At which biaxial strain in the (001) plane does GeO2 (rutile) attain a density of 6.3 g/cm³, within 0.1 g/cm³? PET-OMAD-S calculations in UPET address this. Runs are available at -1.2, 0, +1.2 and +2.4 % and at no intermediate values.

We start at 0 % and obtain 6.1 g/cm³. Physical reasoning sets the next step: stretching a crystal usually lowers its density. As the value is too low, the search continues at −1.2 % and obtains 6.3 g/cm³. This value is within the tolerance, and the search stops here after two runs.